Search over biaxial strain in the (111) plane for a wanted band gap of Cs2AgBiCl6 (Fm-3m)

This workflow looks for the biaxial strain in the (111) plane that brings the band gap of Cs2AgBiCl6 (Fm-3m) to 2.072 eV, allowing a deviation of 0.005 eV, and answers the question with r2SCAN calculations in VASP. Calculations are limited to a fixed set of settings, namely -3.6, -2.4, -1.2 and 0 %.

A first calculation at 0 % yields 2.176 eV.

With the starting setting at the edge of what is available and its result above the target, the search can only proceed in one direction. It moves to -1.2 %, where the calculation returns 2.142 eV.

From the last two points, a linear estimate places the target at roughly -3.7 %. The run at -3.6 %, the closest setting on offer, returns 2.075 eV.

The result is within the tolerance, so the workflow accepts it and stops the search.